### Adjustment of the share of S replaced by Cl to reach a chosen maximum gap near the Fermi level for WMoS4 (P-6m2)

The aim here is to find the share of S replaced by Cl at which WMoS4 (P-6m2) has a maximum gap near the Fermi level of 0.954 eV, within 0.040 eV, using r2SCAN+D3(BJ) calculations in VASP. No intermediate settings are available, as runs are limited to 0, 2.78, 6.25 and 25 %.

A first calculation at 2.78 % returns 0.850 eV. The result falls short of the target. To establish the direction, a further run is made at 0 %, returning 0.981 eV. That is within the tolerance of the target value, and no further runs are needed. Between the runs made, the value of 0.954 eV itself would be reached at approximately 0.57 %.